**Which of the crystals that contain lanthanum has the wanted density of states near the Fermi level**

Which of 12 crystals that contain lanthanum has a density of states near the Fermi level of 0.41 states/eV per atom, to within 0.03 states/eV per atom? The density of states near the Fermi level is calculated with PBEsol in Quantum ESPRESSO, one candidate at a time. Before these calculations, each structure was relaxed using PBE.

Known in advance for every candidate is its mean atomic mass, given here.

```
candidate                  mean atomic mass (u)
LaFeO3 (cubic perovskite)                    49
LaMn2Ge2C (P4/mmm)                           68
LaCoPO (P4/nmm)                              61
LiLaNi (P-62m)                               68
LaCo5 (P6/mmm)                               72
La2AlCo2As (P4mm)                            83
La3InSi (Pm-3m)                             112
La2CoO4 (I4/mmm)                             57
La3InB (Pm-3m)                              108
LaRhSi3 (I4mm)                               65
La2Co3 (Cmce)                                91
La3InC (Pm-3m)                              109
```

For crystals that contain lanthanum, earlier results link a higher mean atomic mass with a higher density of states near the Fermi level in most cases. That trend steers the choice of candidate.

1. The search starts with La3InSi, whose density of states near the Fermi level comes out at 1.10 states/eV per atom.
2. Since the value is too high, LaCo5 is chosen for its lower mean atomic mass of 72 u. Its result is 1.65 states/eV per atom.
3. This breaks the rule of thumb, as LaCo5 lies further from the target. Mean atomic mass is not everything, so the search carries on. Since the value is too high, LaFeO3 is chosen for its lower mean atomic mass of 49 u. Its result is 0.43 states/eV per atom.

That result meets the target of 0.41 states/eV per atom, and the search stops after three runs.